On the strain along [001] under uniaxial stress required for a given uniaxial stress of TiNbSi4 (Amm2)

At which strain along [001] under uniaxial stress does the uniaxial stress of TiNbSi4 (Amm2) come to −4.4 GPa, within 0.6 GPa? Calculations with PBEsol, carried out in VASP, are used to answer this. Only the settings -3, -1.5, +1.5 and +3 % are available for the runs.

The initial calculation at +1.5 % yields 2.6 GPa. With the value too high, the choice of the next setting follows from physics: more stretching needs more tensile stress. The run at −3 % gives −5.6 GPa. The target falls between the values obtained at −3 % and at +1.5 %. A run at −1.5 %, between these settings, gives −2.8 GPa. The target of −4.4 GPa lies between the results for −3 % and −1.5 %, which are neighbouring settings, but neither result is within the tolerance. The closer of the two is −3 %, with −5.6 GPa. A straight line between the two results reaches the target at about −2.4 %.